Crystals of space group P-6m2 that contain sulfur: looking for a chosen mean nearest-neighbour distance

We look for a crystal with a mean nearest-neighbour distance of 2.4239 Å, give or take 0.0300 Å, among 12 crystals of space group P-6m2 that contain sulfur. The mean nearest-neighbour distance is computed for one candidate after another, with r2SCAN in GPAW.

We already have the mean atomic mass for all candidates, as listed below.

```
candidate  mean atomic mass (u)
Ba2Na2CS                     61
Li6CS                        11
Cd2SeS                       84
Ba2Li2CS                     55
Ba2Ag2CS                     89
SrCu4CS                      55
Zr4SeC2S                     62
Ba2Cu2CS                     74
Sc2BeP2S                     32
Y4P2S3                       57
Ba2Au2CS                    119
Y2BeP2S                      47
```

Past results for crystals of space group P-6m2 that contain sulfur point the way: a higher mean atomic mass has mostly come with a larger mean nearest-neighbour distance, and the choice follows from that.

1. The first candidate is Ba2Au2CS, and its mean nearest-neighbour distance comes out as 2.7321 Å.
2. The value lies above the target, and Cd2SeS, whose mean atomic mass of 84 u is lower, is tried next. The result is 2.7824 Å.
3. The result for Cd2SeS moved away from the target, against the rule of thumb, so the mean atomic mass is clearly not all that counts. We carry on with the search. Being too high, this points towards a lower mean atomic mass. The candidate Y2BeP2S, with a mean atomic mass of 47 u, gives 2.3925 Å.
4. Below the target. SrCu4CS has a higher mean atomic mass, 55 u, and gives 2.0976 Å.
5. The step to SrCu4CS went against expectations and away from the target. The mean atomic mass alone does not decide the outcome, and we continue from here. Since the value is too low, we move to a crystal with a higher mean atomic mass, namely Ba2Cu2CS at 74 u. Its result is 2.5376 Å.
6. From a straight line through the last two results, the target lies at a mean atomic mass of about 69 u. The best match left is Zr4SeC2S, with 62 u, and it gives 2.4342 Å.

This crystal meets the requirement, which finishes the search after six runs.